## How pressure controls the band gap of HfSn3O8 (P-42m)

The task: find the pressure at which the band gap of HfSn3O8 (P-42m) comes to 1.98 eV, within 0.01 eV. The runs use LDA in GPAW. The geometry was not relaxed here. That step used r2SCAN beforehand. Only a limited set of settings is available. It consists of 0, 2, 4 and 6 GPa.

First try: 0 GPa. This gives 1.80 eV. The first run used the setting at one end of the range. Its result was too low. Only settings on one side remain, so 2 GPa comes next. It gives 1.86 eV.

Draw a straight line through the last two results. It hits the target at about 6.0 GPa. We run the nearest setting, 6 GPa, and get 1.98 eV. That is close enough to 1.98 eV. The search stops after three runs.